Among 12 crystals that contain copper, I look for a transverse speed of sound of 2.506 km/s within 0.080 km/s. Each candidate is calculated in turn with MACE-MPA-0 in MACE.

From earlier calculations, I have the following values of volume per atom for the candidates.

| candidate | structure | volume per atom (Å³) |
|---|---|---|
| Mg3CuO4 | Cm | 11.281 |
| ZnCuTeS | R3m | 23.099 |
| InCuSi2O6 | R3 | 10.237 |
| In2Co3Cu3Ag3Pd | P3m1 | 16.714 |
| Al2Ni2Cu3Pt3 | Pm | 13.501 |
| CuSnO3 | C2/m | 13.384 |
| In2NiCu2Au | P3m1 | 15.841 |
| Cu2Ru | Immm | 12.706 |
| Co2CuTe4 | spinel | 22.153 |
| CuIr | P3m1 | 13.468 |
| Al8Co3Ni2Cu3 | Pmm2 | 12.206 |
| SrMgCuBi2 | P3m1 | 30.094 |

In earlier results for crystals that contain copper, candidates with a larger volume per atom mostly showed a lower transverse speed of sound. I choose the next candidate accordingly.

InCuSi2O6 is calculated first and gives 3.574 km/s. Too high. A crystal with a larger volume per atom comes next, namely In2NiCu2Au at 15.841 Å³, which gives 1.461 km/s. A linear estimate from the last two points gives a volume per atom of about 13.069 Å³. I therefore calculate CuSnO3, with 13.384 Å³ the closest remaining, and get 2.452 km/s. CuSnO3 reaches the target with 2.452 km/s, after three runs in total.